# Screening crystals that contain phosphorus for a desired formation energy

This section searches 13 crystals that contain phosphorus for one whose formation energy equals -0.14 eV/atom, allowing a deviation of 0.03 eV/atom. Each candidate is calculated separately in VASP with PBE.

The volume per atom of each candidate is known from earlier calculations and is listed in the following table.

<table>
<tr><th>candidate</th><th>structure</th><th>volume per atom (Å³)</th></tr>
<tr><td>HoNi4P2</td><td>P4_2/mnm</td><td>12.8</td></tr>
<tr><td>Ag3Bi2PSe6</td><td>P-3m1</td><td>23.6</td></tr>
<tr><td>Al2GaP3</td><td>Cm</td><td>20.9</td></tr>
<tr><td>La3Ni20P6</td><td>Fm-3m</td><td>12.9</td></tr>
<tr><td>AlGa3P4</td><td>P-43m</td><td>20.9</td></tr>
<tr><td>Er2Mn7P4</td><td>Pmn2_1</td><td>13.8</td></tr>
<tr><td>Al4B2P5N</td><td>P1</td><td>15.6</td></tr>
<tr><td>AlSb4P5</td><td>R3m</td><td>32.8</td></tr>
<tr><td>B4SbAsP2</td><td>R3m</td><td>13.9</td></tr>
<tr><td>AlSbAsP</td><td>P3m1</td><td>27.8</td></tr>
<tr><td>Zr2V3Fe9P7</td><td>P-6</td><td>12.3</td></tr>
<tr><td>CoReP</td><td>Pnma</td><td>11.9</td></tr>
<tr><td>Tb2Mn12P7</td><td>P-6</td><td>12.8</td></tr>
</table>

The choice of candidates draws on earlier results for crystals that contain phosphorus, which indicate that a larger volume per atom mostly goes together with a higher formation energy.

The search begins with Tb2Mn12P7, for which the calculation gives -0.71 eV/atom.

The result is below the target, which points to a crystal with a larger volume per atom. For Ag3Bi2PSe6, with a volume per atom of 23.6 Å³, the value obtained is -0.13 eV/atom.

With this result, the crystal sought has been found, the target of -0.14 eV/atom having been met after two runs.